# Locating the share of Ge replaced by C at which Si2Ge2Sn (Cm) reaches a set maximum zone-centre vibration frequency

At which share of Ge replaced by C does the maximum zone-centre vibration frequency of Si2Ge2Sn (Cm) reach 638 cm⁻¹, within 20 cm⁻¹? We answer this with MACE-MPA-0 calculations in MACE. Calculations can be done at 0, 25, 50 and 100 % only, which sets the resolution of the answer.

We start at 100 % and obtain 829 cm⁻¹.
Run one was made at the edge of the available settings. Its value was too high, which leaves settings on one side only. Setting 25 % comes next and gives 466 cm⁻¹.
From the last two runs, a linear estimate gives 61 %. At 50 %, the closest available setting, the result is 624 cm⁻¹.
That meets the target of 638 cm⁻¹ within the tolerance. The search ends after three runs.